Screening crystals that contain lithium for a given minimum optical phonon frequency

Target: a minimum optical phonon frequency of 65.59 cm⁻¹, within 6.00 cm⁻¹, among 12 crystals that contain lithium. Candidates are computed one by one using LDA in GPAW.

Each candidate's volume per atom, from earlier calculations:

| candidate | volume per atom (Å³) |
|---|---|
| LiGa2Pd (Heusler) | 13.6 |
| LiZnN (half-Heusler) | 9.2 |
| LiInSe2 (P3m1) | 24.6 |
| BaLiF3 (cubic perovskite) | 12.0 |
| NaLi2P (Heusler) | 14.3 |
| Li6MgCl8 (Fm-3m) | 16.6 |
| LiIn2Pd (Heusler) | 16.6 |
| LiAl2Pd (Heusler) | 13.5 |
| Li2CuAs (Heusler) | 12.6 |
| LiGaSe2 (I-42d) | 22.3 |
| CaLiBi (half-Heusler) | 29.3 |
| LiAl2Ir (Heusler) | 13.2 |

Earlier results show that, for crystals that contain lithium, the minimum optical phonon frequency is mostly lower when the volume per atom is larger. This guides which candidate comes next.

First up is LiGa2Pd: 150.76 cm⁻¹.

Above the target, hence LiGaSe2 next, whose volume per atom of 22.3 Å³ is larger. Result: 65.20 cm⁻¹.

This lies close enough to the target of 65.59 cm⁻¹, which makes this crystal the answer.